The aim here is to find which of 11 films with (110) faces that contain phosphorus has an electron affinity of 4.48 eV within 0.04 eV, calculating the electron affinity with PBE in the unnamed plane-wave code for one candidate at a time.

The following table gathers the mean nearest-neighbour distance of the candidates, taken from earlier calculations.

| candidate | crystal structure | film | mean nearest-neighbour distance (Å) |
|---|---|---|---|
| AlP(110) | zinc blende | 11.6 Å | 2.357 |
| In2PN(110) | – | 8 Å, N at the surface | 2.287 |
| In5Sb3P2(110) | – | 12 Å, P at the surface | 2.722 |
| BP(110) | zinc blende | 9.6 Å | 1.933 |
| AlB2P3(110) | Cmc2_1 | 5.2 Å | 1.993 |
| In2SbP(110) | – | 8 Å, Sb at the surface | 2.605 |
| Li5Zn7In2P7(110) | – | 14 Å, In at the surface | 2.492 |
| Al2SbP(110) | – | 8 Å, Sb at the surface | 2.413 |
| NbP(110) | I4_1md | 14.2 Å | 2.500 |
| B7P5N2(110) | – | 11 Å, N at the surface | 1.804 |
| Li5Zn7Ag2P7(110) | – | 14 Å, Ag at the surface | 2.468 |

Among films with (110) faces that contain phosphorus, a larger mean nearest-neighbour distance has mostly gone along with a smaller electron affinity in earlier results, which served as a guide in this search.

For In2SbP(110), the first candidate, the calculated electron affinity is 3.63 eV. Since the result lies below the target, the next candidate has a smaller mean nearest-neighbour distance. It is In2PN(110), at 2.287 Å, and it gives 4.63 eV. A linear estimate from the two latest results places the target near a mean nearest-neighbour distance of 2.335 Å, so AlP(110), whose mean nearest-neighbour distance of 2.357 Å is the closest among those remaining, is next. It gives 4.45 eV. This is the crystal the search was looking for, so no further candidates were examined.